Here we look for a crystal with an electron affinity of 4.4 eV, within 0.1 eV, among 11 films with (001) faces. One candidate at a time is calculated with PBE using CP2K 2026.2. For the geometry, the structures were taken as relaxed earlier with PBEsol. Before we start, let's look at the band gap of each candidate, as found in earlier calculations.

```
candidate	crystal structure	film	band gap (eV)
Zn2Te3O8(001)	C2/c	5.8 Å	3.27
ZnSn2O5(001)	Cmcm	15.4 Å	0.76
CaF2(001)	Pnma	3.5 Å	7.51
Ag2CO3(001)	P2_1/m	4.9 Å	1.50
Al2O3(001)	C2/m	21.9 Å	2.84
PdPtSe2S2(001)	P2_1/c	5.6 Å	0.71
MgHf2O5(001)	Cmcm	5.2 Å	3.37
Na3PS3O(001)	–	14 Å, O at the surface	2.33
YGaO3(001)	C2/m	6.0 Å	2.21
TaNO(001)	C2/m	6.4 Å	2.00
Ti2GeSnO8(001)	Immm	9.8 Å	1.26
```

What do earlier results for films with (001) faces tell us? Mostly, a larger band gap goes together with a smaller electron affinity, and we will let this guide the choice.

1. The first candidate is YGaO3(001), and its electron affinity comes out as 4.2 eV.
2. Because the result is too low, we choose TaNO(001), whose band gap of 2.00 eV is smaller. Its result is 4.1 eV.
3. Here TaNO(001) breaks the rule of thumb, since its result lies further from the target. This shows that band gap is not everything, so we keep searching. Because the result is too low, we choose Ag2CO3(001), whose band gap of 1.50 eV is smaller. Its result is 4.3 eV.

Here we have found the crystal we wanted, after three runs.